Which of the crystals that contain hydrogen has the formation energy we are after?

The task is to find, among 14 crystals that contain hydrogen, a crystal whose formation energy is −0.52 eV/atom within 0.09 eV/atom. We use PBEsol in VASP and calculate one candidate after the other. We start from the mean nearest-neighbour distance of each candidate, which earlier calculations provide. The values are collected below.

| candidate | structure | mean nearest-neighbour distance (Å) |
|---|---|---|
| SrCeH6 | R-3m | 2.120 |
| SrGeH2O4 | I-42d | 1.454 |
| TaMnH | Amm2 | 1.864 |
| ZnCuH4S2O10 | P-1 | 1.380 |
| HfH2 | fluorite | 2.023 |
| K3NaH4S4 | P1 | 1.917 |
| CsNaH2O2 | Pm | 1.503 |
| MgZnAg2H6 | Fm-3m | 1.952 |
| AsTe3H | R-3 | 2.363 |
| NaPH4O5 | P2_1/m | 1.276 |
| Ca2H3NO6 | P-62m | 1.322 |
| LuH2 | fluorite | 2.149 |
| CsPH2O4 | P2_1/m | 1.470 |
| Ca2MgP2H4O10 | P-1 | 1.485 |

Earlier results tell us something useful here: among crystals that contain hydrogen, the formation energy is mostly higher when the mean nearest-neighbour distance is larger. The choice of candidates follows this trend.

Starting with AsTe3H, we get a formation energy of 0.23 eV/atom.

The value is too high, so we choose HfH2, which has a smaller mean nearest-neighbour distance of 2.023 Å. The calculation gives −0.58 eV/atom.

The result is within the tolerance, and this crystal is the one the search was after.